Which biaxial strain in the (0001) plane gives AlGa2InO6 (R3) a density of 5.88 g/cm³, within 0.01 g/cm³? Runs with SevenNet-0 in SevenNet are carried out until this is settled. The setup permits calculations at 0, +1, +2 and +3 %, and no other values can be chosen.

A first calculation is made at +1 %. The result is 5.95 g/cm³.

It is known that stretching a crystal usually lowers its density. With the present value too high, the search therefore continues with +3 %, and the result is 5.81 g/cm³.

A linear estimate from the last two runs places the target near +2.0 %. We therefore run at +2 %, the closest setting available, and obtain 5.88 g/cm³.

With this value the target of 5.88 g/cm³ is met within the tolerance, and the search is finished.